## Setting the band gap of ZrTi2Pb3O9 (Cm) through the choice of biaxial strain in the (001) plane

At which biaxial strain in the (001) plane does the band gap of ZrTi2Pb3O9 (Cm) reach 2.14 eV, within 0.01 eV? PBEsol calculations in GPAW answer this. Only -0.5, 0, +0.5 and +1 % are available as settings for the runs.

A first calculation at 0 % yields 2.08 eV. Since one run cannot tell which way raises the value, the next run is at +0.5 %, giving 2.11 eV.

A linear estimate based on the last two runs gives about +1.00 %. The closest setting available is +1 %, with 2.14 eV. That meets the target 2.14 eV within the tolerance. Search complete after three runs.

Table of the runs described above, in the order made:

| strain (%) | band gap (eV) |
|---|---|
| 0 | 2.08 |
| 0.5 | 2.11 |
| 1 | 2.14 |